Search for a wanted Young's modulus among crystals of space group P-3m1 that contain fluorine

We look for a crystal with a Young's modulus of 178.41 GPa, within 5.00 GPa, among 9 crystals of space group P-3m1 that contain fluorine. Candidates are calculated one at a time with PBEsol, using VASP. For each candidate, the formation energy has been calculated before. These values are collected in the table below.

| candidate | formation energy (eV/atom) |
|---|---|
| Rb2GeF6 | -2.79 |
| Cs2NaF3 | -2.60 |
| Al2GaF9 | -3.25 |
| Lu2YF9 | -4.15 |
| Al2InF9 | -3.20 |
| Ba2SrF6 | -3.89 |
| K2GeF6 | -2.78 |
| AlGa2F9 | -2.93 |
| SrCa2F6 | -3.95 |

For crystals of space group P-3m1 that contain fluorine, earlier results indicate that the Young's modulus is mostly lower where the formation energy is higher. The choice of candidates follows this trend.

First, Al2InF9 is calculated, giving 142.51 GPa.

That is too low. A candidate with a lower formation energy is needed, so Al2GaF9 (-3.25 eV/atom) comes next and gives 178.89 GPa.

The result lies within the tolerance, which makes this the crystal the search set out to find.